Which of these 13 crystals that contain cadmium has an effective hole mass of 1.04 mₑ, within 0.04 mₑ? We calculate the effective hole mass with LDA in VASP, one candidate at a time. The following table gives the minimum direct gap for each candidate, as obtained in earlier calculations.

| candidate | structure | minimum direct gap (eV) |
|---|---|---|
| Zn3BeCd4Te8 | Pm | 0.976 |
| ZnCd2Te2Se | Imm2 | 0.542 |
| CdGeN2 | R-3m | 1.225 |
| CdZnS2 | P-4m2 | 1.361 |
| Al2Cd3SiO8 | Cm | 1.195 |
| MgCd2HgSe4 | I-42m | 0.570 |
| Cd6TeSe5 | R3 | 0.431 |
| MgZn2CdO4 | P3m1 | 0.568 |
| Al2CdTe4 | I-4 | 1.700 |
| Mg4ZnCdO6 | P2/m | 2.761 |
| ZnCd3Te2Se2 | Cmm2 | 0.448 |
| MgZn4CdS6 | R3m | 1.612 |
| Mg5CdTe6 | C2 | 1.132 |

Earlier results for crystals that contain cadmium suggest a trend: a larger minimum direct gap usually comes with a larger effective hole mass. The choice of candidates follows this trend.

The first candidate is CdGeN2, and its effective hole mass comes out as 0.59 mₑ. Since we are below the target, we move to a larger minimum direct gap. The candidate is MgZn4CdS6 (1.612 eV), and it gives 0.55 mₑ. The result for MgZn4CdS6 moved away from the target, against the rule of thumb. So minimum direct gap is not all that counts, and we carry on with the search. We fell short, so next comes Al2CdTe4, whose minimum direct gap of 1.700 eV is larger. Its result is 0.27 mₑ. This is a reminder that minimum direct gap is only a guide. The result for Al2CdTe4 went the wrong way, and the search goes on. To bring the result up, we pick a crystal with a larger minimum direct gap, namely Mg4ZnCdO6 at 2.761 eV. The calculation gives 1.03 mₑ. This result agrees with 1.04 mₑ within the tolerance, and the search ends with this crystal after four runs.